Ti4C3 (R3m) and strain along [0001] under uniaxial stress: a step-by-step search for a wanted density

This search asks which strain along [0001] under uniaxial stress gives Ti4C3 (R3m) a density of 4.647 g/cm³, with a tolerance of 0.007 g/cm³. The answer comes from a series of calculations with MACE-MPA-0 in MACE. Only -2, -1, 0, +1 and +2 % are available as settings for the runs, and any answer must be chosen from among them.

A first run at -2 % gives us 4.662 g/cm³. Since the result so far is too high and since stretching a crystal usually lowers its density, the sensible next step is -1 %. Running it gives 4.629 g/cm³. No setting hits the target 4.647 g/cm³ within the tolerance. It lies between the results for -2 % and -1 %, two neighbouring settings, and -2 % is the nearer of them, with 4.662 g/cm³. A straight line between those two results would meet the target at about -1.5 %.